Among 16 crystals that contain manganese, the aim was to find one with a bulk modulus of 126.4 GPa within 5.0 GPa. The bulk modulus was calculated for one candidate at a time with PET-OMat-S in UPET 0.3.1.

Earlier calculations had given the volume per atom of every candidate. These values are collected in the following table.

| candidate | structure | volume per atom (Å³) |
|---|---|---|
| Na6MnO4 | P6_3mc | 14.18 |
| Mn6CoPt5 | Pmmm | 14.54 |
| MnFeTe2 | P-3m1 | 19.37 |
| Mn6SnBi | P-6m2 | 13.83 |
| MnFe3 | R-3m | 11.19 |
| MnFeP | P-62m | 11.31 |
| MnAl | P4/mmm | 13.29 |
| Mn3FeNi4 | P4/mmm | 12.00 |
| MnZnCdS3 | Imm2 | 22.67 |
| MnCr3AlGa | P4mm | 12.36 |
| MnCoNi | I4mm | 10.61 |
| Mn4AlInC2 | P-6m2 | 11.84 |
| Ba2TaMnO6 | P4/mmm | 14.06 |
| Mn2FeCo | F-43m | 11.28 |
| Mn3Al2Co6Sb | P-3m1 | 12.19 |
| MnAl9CdMo | P-6m2 | 16.77 |

Among crystals that contain manganese, earlier results showed that the bulk modulus was mostly lower where the volume per atom was larger, and candidates were chosen accordingly. For Mn4AlInC2, the first crystal calculated, the result was 154.4 GPa. Since the value exceeded the target, the next candidate had a larger volume per atom. This was Mn6SnBi (13.83 Å³), which gave 136.8 GPa. Fitting a straight line to the last two points gave a volume per atom of roughly 15.01 Å³ for the target. The candidate nearest to this, Mn6CoPt5 (14.54 Å³), gave 126.5 GPa. This crystal was therefore the one sought, and the search ended.